I had 12 crystals of space group P4/mmm that contain oxygen and wanted one with an electronic permittivity of 4.242, give or take 0.100. Using PBEsol in VASP, I calculated the electronic permittivity for one candidate after another.

Earlier calculations already give the band gap of each candidate, and I have collected them in the table below.

```
candidate  band gap (eV)
BaSrO2               2.0
MgZrAl2O6            1.9
SrZrSeO2             1.8
SrCaSn2O6            1.5
BaCaTi2O6            1.8
SrNb2O6              1.5
Mg3ZnO4              2.5
SrZrSO2              1.9
SrZrTeO2             1.5
YBi2ClO4             1.3
Na2CaOF2             2.2
KLaHf2O6             3.4
```

Earlier results offer a useful hint for crystals of space group P4/mmm that contain oxygen. Those with a larger band gap mostly have a lower electronic permittivity, so I chose with that in mind. The first candidate is YBi2ClO4, and its electronic permittivity comes out as 5.758. That is too high, so next comes a crystal with a larger band gap: MgZrAl2O6, with 1.9 eV. It gives 5.200. The result is above the target, so I picked Na2CaOF2, whose band gap is larger at 2.2 eV. It gives 2.309. The linear estimate from the last two results is a band gap of about 2.0 eV. BaSrO2, with 2.0 eV, is nearest among those left and gives 4.150. That meets the target of 4.242, so this crystal is the one.